The question is which of 14 crystals of four elements reaches a maximum zone-centre phonon frequency without LO shift of 243.75 cm⁻¹, within 20.00 cm⁻¹. We answer it by calculating one candidate after the other with PBE in GPAW.

Below is the mean nearest-neighbour distance of each candidate, taken from earlier calculations.

| candidate | mean nearest-neighbour distance (Å) |
|---|---|
| Li2ScBiS4 (C2/m) | 2.635 |
| RbNaHI (P4mm) | 2.682 |
| K2Ca2BiAs (P4mm) | 3.202 |
| CuSnPF (P4/mmm) | 2.266 |
| Na2Tl2PBr (P4mm) | 2.907 |
| Cs2InAgCl6 (Fm-3m) | 2.824 |
| GaBSbAs (R3m) | 2.246 |
| Lu3CuTe2S3 (P-62m) | 2.483 |
| MgCdTeS (P3m1) | 2.575 |
| SnPb2SeS2 (P3m1) | 2.966 |
| CsKSnCl6 (F-43m) | 2.745 |
| Ca2ZrSnO6 (P4/mmm) | 2.201 |
| GaIn3Sb2As2 (P-4m2) | 2.693 |
| SrAgSeBr (P4/nmm) | 2.950 |

We let earlier results for crystals of four elements guide the choice. In those, a larger mean nearest-neighbour distance mostly came with a lower maximum zone-centre phonon frequency without LO shift.

The search opens with CsKSnCl6. Its maximum zone-centre phonon frequency without LO shift is 285.71 cm⁻¹.

Since we are above the target, we choose a crystal with a larger mean nearest-neighbour distance. Na2Tl2PBr, at 2.907 Å, gives 236.10 cm⁻¹.

The search is finished, since this crystal comes close enough to 243.75 cm⁻¹. It took two runs.